Among 10 crystals of space group Cmmm, which one reaches a shear modulus of 100.8 GPa, to within 3.0 GPa? Candidates are calculated one by one with PET-OMat-S in UPET. For each candidate, the table below lists the mean nearest-neighbour distance from earlier calculations.

| candidate | mean nearest-neighbour distance (Å) |
|---|---|
| VMoSi4 | 2.58 |
| Ti3NiSi8 | 2.51 |
| Ti3Nb2WN6 | 2.14 |
| Y2AlGaPd8 | 2.64 |
| Ti3MoN4 | 2.12 |
| Mg2InSn | 3.19 |
| HfTi4Ta2VSi8 | 2.59 |
| Al6NiRh2Ru3 | 2.57 |
| In3CoNi2 | 2.61 |
| Fe2CoPd | 2.47 |

For crystals of space group Cmmm, those whose mean nearest-neighbour distance is larger have mostly had a shear modulus that is lower, according to earlier results. That guides which candidate comes next.

The first candidate is Mg2InSn, and its shear modulus comes out as 11.5 GPa. That is too low, so the next candidate should have a smaller mean nearest-neighbour distance: Ti3NiSi8, with 2.51 Å. It gives 79.7 GPa. Too low, so I pick Fe2CoPd, whose mean nearest-neighbour distance is smaller at 2.47 Å. Its result is 50.8 GPa. The result for Fe2CoPd goes against the guide, so mean nearest-neighbour distance cannot be the only factor. The search continues from here. Since the value is too low, a smaller mean nearest-neighbour distance is needed. Ti3MoN4 has 2.12 Å and gives 128.4 GPa. The last two results, on a straight line, call for a mean nearest-neighbour distance near 2.24 Å. Ti3Nb2WN6 comes closest with 2.14 Å and gives 99.5 GPa. That matches the target of 100.8 GPa, and the search stops after five runs.